Runs with PBEsol in GPAW 26.7.0 are used to find a crystal with a density of 12.20 g/cm³, within 0.20 g/cm³. There are 11 crystals that contain zirconium to choose from, and they are calculated one at a time.

For every candidate, the mean atomic mass is already known. It is given in the table below.

```
candidate   structure  mean atomic mass (u)
ZrGe2SnO8        C222                    40
ZrCdS3           R-3c                    60
ZrTiSi2          Pmmn                    49
ZrAs        NiAs type                    83
ZrWC             Ima2                    96
Zr3HfSe8           P1                    90
Zr5HfN6         P-6m2                    60
ZrHf2TiN4        Cmmm                    69
ZrTiSi2Ge2         C2                    57
ZrSi3C4          P3m1                    28
ZrRuN2          P-6m2                    55
```

Among crystals that contain zirconium, a higher mean atomic mass mostly goes with a higher density. The search uses this to pick candidates.

1. Candidate 1 is ZrTiSi2Ge2, with a density of 5.95 g/cm³.
2. This is below the target. The next crystal is ZrWC, whose mean atomic mass of 96 u is higher. It gives 12.23 g/cm³.

The target of 12.20 g/cm³ is reached within the tolerance. This crystal is the answer, found after two runs.